**A crystal with a chosen band gap among crystals of space group I-4**

There are 10 crystals of space group I-4 to choose from. We want one with a band gap of 1.51 eV, give or take 0.10 eV. We calculate one candidate at a time with HSE06 in VASP.

Below is the volume per atom of each candidate. These numbers are from earlier calculations.

```
candidate    volume per atom (Å³)
ZnAgSbO4                   16.972
AlCdAgHgTe4                33.025
CdCu2GeSe4                 23.487
ZnCuAgSiS4                 19.604
BeAg2SiS4                  19.150
CuAgHgSiSe4                24.304
ZnAgPO4                    14.013
MgAg2SiTe4                 31.346
Mg2AlAgS4                  21.992
ZnAgAsO4                   15.238
```

Among crystals of space group I-4, a larger volume per atom mostly goes with a smaller band gap. This is known from earlier results. It guided my choice.

1. Our first candidate is Mg2AlAgS4, with a calculated band gap of 3.48 eV.
2. Since the result is too high, we look for a larger volume per atom. AlCdAgHgTe4 has 33.025 Å³. Its result is 1.36 eV.
3. From the last two results, a straight line suggests a volume per atom near 32.244 Å³. We take MgAg2SiTe4, whose volume per atom is 31.346 Å³. The result is 1.80 eV.

After three runs, the search did not find the wanted crystal. Its volume per atom should lie between 31.346 Å³ and 33.025 Å³, given the search rule and the results so far. We have no untried candidate with a volume per atom in that range. Of the crystals we tried, AlCdAgHgTe4 came closest, with 1.36 eV.